Which of 11 crystals that contain selenium has a minimum direct gap of 0.68 eV within 0.08 eV? Candidates calculated in turn with PBE+D3(BJ) using CP2K 2026.2. Known mean atomic mass for all candidates:

<table>
<tr><th>candidate</th><th>mean atomic mass (u)</th></tr>
<tr><td>Sb4Te4SeS (Pm)</td><td>111</td></tr>
<tr><td>Zn3Cd3HgSe7 (R3m)</td><td>92</td></tr>
<tr><td>Ca2TeSe (P4/nmm)</td><td>72</td></tr>
<tr><td>P2Se3 (P2_1/c)</td><td>60</td></tr>
<tr><td>K8SeS3 (Pm-3m)</td><td>41</td></tr>
<tr><td>ZnSe (P4/nmm)</td><td>72</td></tr>
<tr><td>CdCu2SiSe4 (I-4)</td><td>73</td></tr>
<tr><td>Ga8Se7S (P3m1)</td><td>71</td></tr>
<tr><td>MgZn2CdSe4 (Cm)</td><td>73</td></tr>
<tr><td>Li2Se (antifluorite)</td><td>31</td></tr>
<tr><td>In2CdSe4 (I-4)</td><td>94</td></tr>
</table>

Among crystals that contain selenium, those with a higher mean atomic mass have mostly had a smaller minimum direct gap in earlier results, so the search uses mean atomic mass as a guide.

Began with K8SeS3, which gives 2.36 eV. Above target. The next candidate, CdCu2SiSe4, has a higher mean atomic mass of 73 u and returns 0.38 eV. Linear estimate: mean atomic mass about 68 u. Closest remaining candidate Ga8Se7S (71 u): 0.74 eV. This is the crystal sought. Search closed.